This section determines the biaxial strain in the (100) plane at which the mean nearest-neighbour distance of HfPt2TeSe3S2 (Cm) reaches 2.5142 Å, within 0.0005 Å. The question is answered by calculations with PBE in CP2K. The set of permitted settings comprises -2.4, -1.6, -0.8 and 0 % and nothing beyond these.

The first run, at 0 %, gives 2.5176 Å. The result so far is too high. The relation that stretching a crystal usually moves its atoms apart determines the side on which the search continues, and the calculation at -1.6 % yields 2.5109 Å. Drawing a straight line through the two most recent runs gives an estimate of about -0.81 %. Of the available settings, -0.8 % lies nearest, and the run there gives 2.5140 Å. The target is thereby reached within the tolerance, and the search closes after three runs.

The complete set of runs is given in the table below, in chronological order.

```
strain (%),mean nearest-neighbour distance (Å)
0,2.5176
-1.6,2.5109
-0.8,2.5140
```